The question is at which biaxial strain in the (010) plane the mean nearest-neighbour distance of NiGe (Pnma) reaches 2.3511 Å, within 0.0010 Å. I answered it with PBE calculations in the unnamed plane-wave code. The set of possible settings is fixed: -3, -2, -1 and 0 %.

A first calculation at 0 % returns 2.3532 Å. So far the value is too high. The next setting follows from the fact that stretching a crystal usually moves its atoms apart, which points to −2 %. Its result is 2.3439 Å. The results at −2 % and 0 % fall on either side of the target, so −1 % was chosen between them. It gives 2.3478 Å. There is no setting between −1 % and 0 %, and the target of 2.3511 Å sits between their results without either being within the tolerance. The closest is 0 %, giving 2.3532 Å. A linear estimate for the target is about −0.4 %.